Matching a specified work function among films with (010) faces

Using SIESTA 5.4.2 and PBEsol, the work function is calculated for candidates from a set of 15 films with (010) faces, one at a time, until a value within 0.1 eV of 4.3 eV is found. For each candidate, the mean nearest-neighbour distance from earlier calculations is as follows.

```
candidate      crystal structure                     film  mean nearest-neighbour distance (Å)
NiPtGe2(010)              Pmc2_1                   18.2 Å                               2.4069
SrZn2Si2(010)               Imm2                    4.4 Å                               2.6014
VGeO4(010)                  Cmmm                    9.7 Å                               1.8611
TaNbCN(010)                 Pmm2                   11.0 Å                               2.1436
InS(010)                    Pnnm                   16.0 Å                               2.5881
Nb3CN2(010)                 Amm2                    9.1 Å                               2.0551
InPb(010)                   C2/m                    3.4 Å                               3.1581
TiVSi4(010)                 Amm2                    7.0 Å                               2.4523
Cu2GeSe3(010)               Imm2                    5.8 Å                               2.3674
Ca2Cu(010)                  Pnma                    8.3 Å                               2.7569
ZrTiNi2(010)                   –  10 Å, Ti at the surface                               2.4929
MgZn3O4(010)                Amm2                    3.9 Å                               1.9188
AgSe(010)                   C2/c                    6.2 Å                               2.6419
Al2RuN3(010)                Pmmn                    6.2 Å                               2.0224
ZrNi(010)                      –  15 Å, Zr at the surface                               2.6076
```

The choice is guided by earlier results for films with (010) faces: in these, the work function is mostly smaller where the mean nearest-neighbour distance is larger. The search begins with SrZn2Si2(010), which gives 3.6 eV. The value is too low. Cu2GeSe3(010), with its smaller mean nearest-neighbour distance of 2.3674 Å, is calculated next and yields 5.0 eV. From a linear estimate, the target corresponds to a mean nearest-neighbour distance near 2.4844 Å. ZrTiNi2(010), with 2.4929 Å, is the nearest remaining choice and gives 3.4 eV. Linear estimate: target at mean nearest-neighbour distance ≈ 2.4223 Å. Nearest remaining candidate: NiPtGe2(010), mean nearest-neighbour distance 2.4069 Å. Result: 4.6 eV. Assuming a linear relation between the last two points gives 2.4284 Å. The remaining candidate closest to this in mean nearest-neighbour distance is TiVSi4(010) (2.4523 Å). Its value is 4.3 eV. This crystal is the one sought, and the search ends.